Our question: at what biaxial strain in the (0001) plane does the maximum zone-centre phonon frequency without LO shift of CrMoS4 (P-6m2) reach 510.41 cm⁻¹, within 1.00 cm⁻¹? We answer it with r2SCAN+rVV10 calculations in the unnamed plane-wave code. Keep in mind that we cannot pick any setting we like. Runs exist for -1.2, 0, +1.2 and +2.4 % and nothing else.

We start at 0 %. The result is 503.08 cm⁻¹. Too low. We need a second point to see which way the value moves. At −1.2 % it is 510.23 cm⁻¹. That meets the tolerance. No further runs are needed.